Here we have 12 crystals that contain magnesium, and we look for one with a band gap of 4.17 eV, within 0.10 eV. The band gap is calculated for one candidate at a time with PBE in GPAW. The crystal structures themselves come from an earlier relaxation with PBEsol, a separate method. For every candidate, the mean atomic mass is known in advance:

| candidate | mean atomic mass (u) |
|---|---|
| MgCd (Pmma) | 68.36 |
| MgZnGa4O8 (F-43m) | 35.47 |
| MgScAg2 (Heusler) | 71.25 |
| Mg2SiGeN4 (P2_1) | 25.67 |
| MgSb2 (P2_1/m) | 89.27 |
| MgCdHg4O6 (P3m1) | 86.26 |
| MgZnSeS (P3m1) | 50.18 |
| MgBe2N2 (P-3m1) | 14.07 |
| MgTiBi2O6 (R-3) | 58.61 |
| MgGe3O4 (P2_1/m) | 38.27 |
| Mg3CdHgSe4S (Pm) | 73.39 |
| CaMg2Bi2 (P-3m1) | 101.33 |

For crystals that contain magnesium, a higher mean atomic mass mostly goes with a smaller band gap, as earlier results show. That helps us decide which candidate to try.

Our first candidate, MgZnSeS, gives 2.02 eV. The value is below the target. We move to a lower mean atomic mass and pick MgBe2N2, with 14.07 u, which gives 4.18 eV. We have found our crystal, so the search is finished.